For 11 films that contain gallium, the question is which one has an ionisation energy of 4.6 eV, give or take 0.1 eV. The ionisation energy of each candidate is calculated in turn with PBE in the unnamed plane-wave code.

From earlier calculations, the candidates have the following values of the mean nearest-neighbour distance.

| candidate | crystal structure | film | mean nearest-neighbour distance (Å) |
|---|---|---|---|
| GaInSbP(11-20) | R3m | 4.3 Å | 2.48 |
| Ga2InSbAs2(11-20) | P3m1 | 10.7 Å | 2.54 |
| AlGa4InN6(010) | Cm | 4.9 Å | 1.89 |
| Al2Ga2AsP3(010) | Cm | 5.9 Å | 2.37 |
| AlGa2In2Sb5(11-20) | R3m | 9.0 Å | 2.73 |
| Ga5AsP4(11-20) | R3m | 5.9 Å | 2.37 |
| Al2Ga3SbAs4(010) | Imm2 | 8.3 Å | 2.49 |
| GaAlAs2(100) | Pmn2_1 | 10.1 Å | 2.47 |
| Al2Ga2Sb3As(11-20) | R3m | 4.3 Å | 2.56 |
| AlGaTeO6(100) | P-42_1m | 9.1 Å | 1.90 |
| GaIn2Sb2As(010) | Cm | 9.0 Å | 2.62 |

The choice of candidates follows a pattern seen in earlier results for films that contain gallium: a larger mean nearest-neighbour distance mostly comes with a lower ionisation energy. For GaAlAs2(100), the first candidate, the result is 5.1 eV. Since the value is above the target, a candidate with a larger mean nearest-neighbour distance is chosen: GaIn2Sb2As(010), at 2.62 Å. Its result is 4.7 eV. This crystal is the one that was looked for, found after two runs.